## Strain along [001] under uniaxial stress as a control on the mean nearest-neighbour distance of YScAlInN4 (Cm)

The aim here is to find the strain along [001] under uniaxial stress at which YScAlInN4 (Cm) attains a mean nearest-neighbour distance of 2.1294 Å, to within 0.0009 Å. The mean nearest-neighbour distance is computed with r2SCAN in VASP. It should be kept in mind that the calculations were restricted to -2.4, -1.2, 0, +1.2 and +2.4 %.

The search opens with a run at +2.4 %, which gives 2.1271 Å.

A value that is too low at the very end of the range leaves only one direction open. The search accordingly moves to 0 %, where the result is 2.1328 Å.

Fitting a straight line to the last two results gives an estimate of about +1.4 %. The nearest available choice is +1.2 %, where the calculation returns 2.1294 Å.

That result is close enough to the target, so no further runs are needed. In total the search took three runs.